# Volume per atom of Sc2TiPbO6 (R32) as a function of pressure

At which pressure does the volume per atom of Sc2TiPbO6 (R32) reach 12.2 Å³, within 0.1 Å³? PBE calculations in VASP are used to find out. Runs are available only at 0, 3, 6 and 9 GPa.

Run 1 at 6 GPa: 12.5 Å³. The result so far is too high. Since pressure lowers the volume per atom, the next run uses 9 GPa, which gives 12.2 Å³. This meets the target of 12.2 Å³ within the allowed deviation. No further runs are needed.